The question considered is which share of Sr replaced by Ca brings the density of Sr (hcp) to 2.789 g/cm³, with a tolerance of 0.060 g/cm³. It is answered by PBEsol calculations in the unnamed code. Calculations are available only at the following settings: 0, 25, 50, 87.5 and 100 %.

The search begins at 87.5 %, where the result is 1.816 g/cm³. This is below the target. Since one run does not show which direction to take, a second run is made at 25 %, giving 2.554 g/cm³. From the last two points, a linear estimate puts the target at roughly 5 %. The nearest setting is 0 %, where the result is 2.780 g/cm³. This is within the tolerance, and the search ends here.

All of the runs described in this section appear in the table below, ordered as they were performed.

| share replaced (%) | density (g/cm³) |
|---|---|
| 87.5 | 1.816 |
| 25 | 2.554 |
| 0 | 2.780 |